### Biaxial strain in the (100) plane as a control on the density of TiSiO4 (P2)

Which biaxial strain in the (100) plane gives TiSiO4 (P2) a density of 2.42 g/cm³, within 0.01 g/cm³? We answer this with rigid-ion Morse calculations in LAMMPS. Runs are available at -3, -1.5, 0, +1.5 and +3 % and at no other setting, so the answer must be one of these.

We start with 0 % and obtain 2.49 g/cm³. The value so far is too high. Since stretching a crystal usually lowers its density, we move to +1.5 %, which gives 2.42 g/cm³. We are now within the tolerance, so no further run is needed. The search takes two runs in total.